A search among crystals that contain germanium for a prescribed effective electron mass

Sequential PBEsol calculations in VASP are used to identify, among 15 crystals that contain germanium, a crystal with an effective electron mass of 0.615 mₑ within 0.020 mₑ. The calculations used structures relaxed at the PBE level. The band gap of the candidates, known from previous calculations, is listed below.

| candidate | structure | band gap (eV) |
|---|---|---|
| ZrHfGe2O8 | Pmmm | 0.877 |
| SiGe3N4O2 | P1 | 3.033 |
| ZrGeO4 | P2_1/m | 3.617 |
| SiGe3O8 | C2 | 3.551 |
| Zr2GeO6 | C222 | 4.493 |
| Si3Ge3N8 | R-3m | 2.467 |
| Ge4Te3Se | R3m | 0.362 |
| Si3Ge2O10 | C2 | 4.393 |
| Si4GeSnO12 | C2 | 3.573 |
| Zr3Ge3N8 | R3 | 1.097 |
| Zn4SiGe2SnN8 | P1 | 1.501 |
| GeSnC2 | P6_3mc | 1.193 |
| Zn5Ge3O8 | Pm | 1.465 |
| Hf2Si3GeN8 | Cm | 1.938 |
| Mg2SiGeO6 | R3 | 4.338 |

Among crystals that contain germanium, previous calculations indicate that those with a larger band gap mostly have a larger effective electron mass, which is used to select the next candidate.

1. The first candidate, ZrGeO4, gives an effective electron mass of 1.237 mₑ.
2. The next candidate, Ge4Te3Se, has a smaller band gap of 0.362 eV, chosen because the last result was too high. Its result is 0.236 mₑ.
3. Linear estimate: band gap of about 1.594 eV. Among the remaining candidates, Zn4SiGe2SnN8 (1.501 eV) is nearest and yields 0.175 mₑ.
4. The value for Zn4SiGe2SnN8 does not follow the expected dependence on band gap. The search proceeds with the remaining candidates. Since the result is too low, the search moves to a larger band gap. The candidate SiGe3O8, whose band gap is 3.551 eV, gives 0.520 mₑ.
5. The result is too low. Next is a crystal with a larger band gap: Si4GeSnO12, with 3.573 eV. It gives 0.615 mₑ.

As this result lies within tolerance of the target value, this crystal is the one sought.